The question is which of 10 crystals of space group R-3m has a band gap of 3.059 eV, within 0.100 eV. The band gap was calculated for one candidate at a time, with PBEsol+D3 in GPAW 26.7.0. The crystal structures had been relaxed with PBE before these calculations.

Below, the candidates are listed with their mean atomic mass, known in advance.

```
candidate,mean atomic mass (u)
LaHgTe2,148.68
Sb,121.76
InCuO2,52.59
Cd2BiCl,117.31
CaZnI2F2,66.21
CaMgI2F2,59.36
Bi,208.98
KBiO2,70.02
CaCdI2F2,74.05
CaHgI2F2,88.74
```

For crystals of space group R-3m, previous results indicate that the mean atomic mass and the band gap tend to move in opposite directions: where the mean atomic mass is higher, the band gap is mostly smaller. This informs the order of candidates.

Starting with LaHgTe2, the result is 0.000 eV. The value is too low. Moving to a lower mean atomic mass, the next candidate was CaMgI2F2, with 59.36 u, and it gave 3.113 eV. This crystal is therefore the one that was sought.